Target bulk modulus within crystals that contain yttrium

Calculations with PET-MAD-S 1.6 in UPET 0.3.1, one candidate at a time, look for a bulk modulus of 53.77 GPa within 5.00 GPa among 13 crystals that contain yttrium. From previous calculations, the candidates have the following volumes per atom:

| candidate | structure | volume per atom (Å³) |
|---|---|---|
| YGa2N3 | Cm | 13.50 |
| YScIn2N4 | P3m1 | 15.78 |
| Y4Al4SiGe3 | Amm2 | 20.14 |
| YScAl2N4 | P2/m | 10.59 |
| Y3GaP4 | Pm-3m | 22.18 |
| YSc3Al2N6 | Pm | 11.56 |
| YInN2 | P4/nmm | 13.69 |
| Y6GaInC2 | Fm-3m | 23.24 |
| LuYF6 | Fm-3m | 19.85 |
| YSc2InN4 | I4/mmm | 12.58 |
| CsYZnTe3 | Cmcm | 36.59 |
| YSc4InN6 | Cmmm | 12.15 |
| Y4P2SeS2 | P-42m | 30.31 |

Among crystals that contain yttrium, those with a larger volume per atom have mostly had a lower bulk modulus in earlier results, which guides the search.

For YSc4InN6, the first candidate, bulk modulus is 181.23 GPa.

The result is too high, which points to a larger volume per atom. The next candidate is therefore Y4P2SeS2, with a volume per atom of 30.31 Å³, and it gives 51.18 GPa.

Close enough to 53.77 GPa, so this is the crystal sought.